# The volume per atom of Ca2IN (R-3m) as a function of strain along [11-20] under uniaxial stress

The goal is a volume per atom of 21.980 Å³ for Ca2IN (R-3m), within 0.020 Å³. We vary the strain along [11-20] under uniaxial stress and calculate with PBEsol in VASP. Calculations are available only at -3, -2, -1 and 0 %.

Run one uses 0 % and gives 22.095 Å³. So far the value is too high. The next setting is −2 %, chosen because stretching a crystal usually gives it more volume. It gives 21.853 Å³. A straight line through the last two runs reaches the target at about −1.0 %. The nearest available setting is −1 %. It gives 21.974 Å³. It matches the target of 21.980 Å³ within the tolerance. No further runs are needed.